The minimum direct gap of ZrO2 (P4_2/nmc) is to be brought to 6.53 eV, within 0.02 eV, by choosing the strain along [110] under uniaxial stress. Calculations use PBE0 in VASP. The geometries used here come from an earlier relaxation with PBEsol. Only the settings 0, +1, +2 and +3 % are available for calculation.

The first run, at 0 %, gives 6.58 eV.

At the starting setting, which lies at one end of the range, the value came out too high. All remaining candidates lie on one side of this setting. Of these, +1 % was run next. Its result is 6.50 eV.

The search ends without a setting that meets the tolerance. The two neighbouring settings 0 % and +1 % bracket the target of 6.53 eV. Their results both lie outside the tolerance. The closest result is 6.50 eV, obtained with +1 %. Interpolating linearly between them gives about +0.6 %.